## Matching a set value of formation energy in a screen of crystals that contain tungsten

The aim was to identify, among 12 crystals that contain tungsten, a crystal whose formation energy equals -2.6182 eV/atom to within 0.1000 eV/atom. Calculations at the r2SCAN level were run with VASP 6.6.1 for one candidate at a time.

The following table lists the candidates together with their known mean atomic mass.

| candidate | mean atomic mass (u) |
|---|---|
| NbW (CsCl type) | 138.4 |
| Al4In2WO12 (P1) | 37.5 |
| W3Sb7 (Im-3m) | 140.4 |
| Ba2CoWO6 (Fm-3m) | 61.3 |
| Ta5WN3 (Cm) | 125.6 |
| HfTa2WC4 (R3m) | 96.5 |
| Li4V2WMoO8 (P-1) | 33.6 |
| AgWO3 (cubic perovskite) | 67.9 |
| HfWSiC (R3m) | 100.6 |
| Ag3W (Cu3Au type) | 126.9 |
| NbReW (Cmmm) | 154.3 |
| TaWSi4 (Cmme) | 79.5 |

Since, for crystals that contain tungsten, a higher mean atomic mass has mostly been accompanied by a higher formation energy in earlier results, candidates are chosen with this in view. The first candidate was NbW, for which a formation energy of -0.0409 eV/atom was obtained. Since the last result was too high, a candidate with a lower mean atomic mass was taken. For Al4In2WO12 (37.5 u), -2.6238 eV/atom was obtained. The target of -2.6182 eV/atom is thus met within the tolerance, and the search is concluded after two runs.